Task: which of 12 crystals of three elements has a mean nearest-neighbour distance of 2.4086 Å, within 0.0400 Å? We calculate the mean nearest-neighbour distance with LDA in SIESTA, one candidate at a time. The mean atomic mass of each candidate is already known. It is listed below.

<table>
<tr><th>candidate</th><th>mean atomic mass (u)</th></tr>
<tr><td>Ge3SnTe4 (Pmmm)</td><td>105.9</td></tr>
<tr><td>InAlSb2 (R-3m)</td><td>96.3</td></tr>
<tr><td>Al2CuRu (P4/mmm)</td><td>54.6</td></tr>
<tr><td>CuPd2Sb (P3m1)</td><td>99.5</td></tr>
<tr><td>AlCuRu (half-Heusler)</td><td>63.9</td></tr>
<tr><td>KTaO2 (P6_3/mmc)</td><td>63.0</td></tr>
<tr><td>ScAlAs2 (P4/mmm)</td><td>55.4</td></tr>
<tr><td>Mg3ZnO4 (P-6m2)</td><td>25.3</td></tr>
<tr><td>YAl5N6 (P3m1)</td><td>25.7</td></tr>
<tr><td>Zn2Cu3S5 (I4/mmm)</td><td>48.2</td></tr>
<tr><td>Hf2NO (R-3m)</td><td>96.7</td></tr>
<tr><td>LiAlAu2 (Heusler)</td><td>107.0</td></tr>
</table>

We use a trend from earlier results. In crystals of three elements, a higher mean atomic mass usually comes with a larger mean nearest-neighbour distance. The first candidate is ScAlAs2. The calculation gives 2.6446 Å. The result is too high. Next comes a crystal with a lower mean atomic mass. We take Mg3ZnO4 (25.3 u) and get 1.9944 Å. The linear estimate for the mean atomic mass is about 44.5 u. No crystal left matches it exactly. Zn2Cu3S5 comes closest with 48.2 u and gives 2.4065 Å. This value is close enough to 2.4086 Å. We have found our crystal.